Which biaxial strain in the (001) plane gives AlPt (CsCl type) a minimum optical phonon frequency of 348 cm⁻¹, to within 1 cm⁻¹? Runs with MEAM in LAMMPS settle the question. Only the settings -1.5, -0.75, +0.75 and +1.5 % are available for runs.

At -0.75 %, the first calculation yields 354 cm⁻¹. That is too high, and one run does not show which way to go, so the second run uses -1.5 %. It gives 355 cm⁻¹. That step made things worse, so you turn back and try +0.75 %, which yields 348 cm⁻¹. With this result the search is complete.